This section determines the biaxial strain in the (0001) plane at which the band gap of HfSeS (P3m1) equals 2.17 eV to within 0.03 eV, using PBE0 calculations in VASP. All values refer to crystal structures that had been relaxed with PBE+D3(BJ) in an earlier step. The available runs are restricted to -3, -1.5, 0, +1.5 and +3 %, and no intermediate settings can be computed.

The initial run is made at 0 % and yields 1.92 eV.

This is below the target. To establish which way the value changes, a second run is made at +3 %, with the result 2.17 eV. Since this is within the tolerance, the search terminates here, having required two runs.